Calculations with RPBE in VASP 6.6.1 are used to find a strain along [001] under uniaxial stress for BeGeP2 (I-42d). At that setting, the minimum direct gap should equal 1.43 eV within 0.01 eV. Calculations are available only at the following settings: -3, -1.5, 0, +1.5 and +3 %.

A first calculation at +3 % yields 1.45 eV. The value from the first run is too high. That run used the outermost setting, so nothing lies further in that direction. We therefore turn to 0 %, and obtain 1.39 eV.

Drawing a straight line through the last two points, we expect the target near +2.0 %. The run at +1.5 %, the nearest setting, gives 1.43 eV. The target of 1.43 eV is thus met. The search required three runs.